Finding the thickness of a film with (110) faces that gives CdTe (zinc blende) the band gap we want

We want the thickness of a film with (110) faces at which the band gap of CdTe (zinc blende) reaches 1.22 eV, within 0.02 eV, and we find it with PBEsol calculations in GPAW. Here the calculations cover 6.9, 9.2, 11.5 and 13.8 Å and no other settings.

Running first at 9.2 Å, we get 1.44 eV.

That is too high, and one run doesn't tell us which way to go, so we try 13.8 Å next, which gives 1.22 eV. That is within the tolerance, so we stop here after two runs.